For NaBr (rock salt), the band gap depends on the pressure. We look for the setting that gives 8.209 eV, within 0.020 eV, using GLLB-SC in GPAW. The atomic positions and cell shapes had already been relaxed with r2SCAN. The present calculations start from those structures. Runs can only be made at 0, 1.5, 3 and 4.5 GPa.

At 0 GPa, the starting point, the value comes out as 7.891 eV. The opening run, at one extreme of the settings, fell short of the target. Because of this, only settings on one side are left. We try 3 GPa next and obtain 8.108 eV. A linear estimate from the last two runs puts the target at about 4.4 GPa. The closest setting we can use is 4.5 GPa, and it gives 8.207 eV. We are now within the tolerance, and the search is complete.

The table below lists every run described above, in the order in which it was made.

```
pressure (GPa),band gap (eV)
0,7.891
3,8.108
4.5,8.207
```